Looking through crystals of space group P-6m2 for a target linear thermal expansion coefficient at 300 K

Using PBEsol in VASP 6.6.1, we search 10 crystals of space group P-6m2 for one with a linear thermal expansion coefficient at 300 K of 4.14 ×10⁻⁶/K, allowing a deviation of 0.50 ×10⁻⁶/K. Candidates are calculated one at a time.

We start from the Debye temperature of each candidate, which earlier calculations have already provided:

| candidate | elastic Debye temperature (K) |
|---|---|
| SiC | 1064 |
| Al2CuPt | 329 |
| VWN2 | 713 |
| NiCu3 | 399 |
| ZrTiN2 | 721 |
| BaScGeH | 287 |
| Al3Ag | 359 |
| NiRh3 | 425 |
| Sc7Ti | 385 |
| BaLiAs | 256 |

We can narrow the search with a trend seen in earlier results for crystals of space group P-6m2: those with a higher Debye temperature mostly have a smaller linear thermal expansion coefficient at 300 K.

We begin with NiRh3. Its linear thermal expansion coefficient at 300 K comes out as 8.43 ×10⁻⁶/K.

Too high. The next choice is ZrTiN2, with a higher Debye temperature of 721 K, and it yields 6.23 ×10⁻⁶/K.

The linear estimate from the last two results is a Debye temperature of about 1002 K. The closest remaining candidate is SiC, with 1064 K, and it yields 2.11 ×10⁻⁶/K.

The search ends without finding the crystal. As the rule guiding the search and the results so far suggest, its Debye temperature should be between 721 K and 1064 K. No candidate that has not yet been tried lies in this interval. Of the crystals computed, SiC gave the closest value, 2.11 ×10⁻⁶/K.